The search for a specified longitudinal speed of sound among crystals of three elements

Using SevenNet-0 in SevenNet, we calculate the longitudinal speed of sound of one candidate after another from 12 crystals of three elements until one comes within 0.1 km/s of 5.9 km/s.

Each candidate's mean nearest-neighbour distance, known from earlier work of this kind, is given in the table that follows.

```
candidate	mean nearest-neighbour distance (Å)
Si2Ge3Sn (I-4m2)	2.4696
Co3RuSi8 (R-3m)	2.3227
Ti2CrN3 (Immm)	2.0826
CoMoSi (half-Heusler)	2.3935
CuSbTe2 (P-4m2)	2.6912
WMo2N3 (P6_3/mmc)	2.1829
TaW2Mo (P4/mmm)	2.7771
Ga5AsP4 (I-4m2)	2.3944
HfWC (P3m1)	2.1958
Zr3Nb3Hg2 (R-3)	2.7298
GaAlAs2 (R3m)	2.4817
ZrHf3Al12 (Amm2)	2.8240
```

Since earlier results for crystals of three elements show the longitudinal speed of sound mostly to be lower when the mean nearest-neighbour distance is larger, the candidates are chosen with this in mind. Starting with Zr3Nb3Hg2, we obtain a longitudinal speed of sound of 3.7 km/s. That is too low, so the next candidate is a crystal with a smaller mean nearest-neighbour distance: Co3RuSi8, whose mean nearest-neighbour distance is 2.3227 Å. It gives 5.9 km/s. At 5.9 km/s, the result for Co3RuSi8 is close enough to 5.9 km/s, and two runs were needed to find it.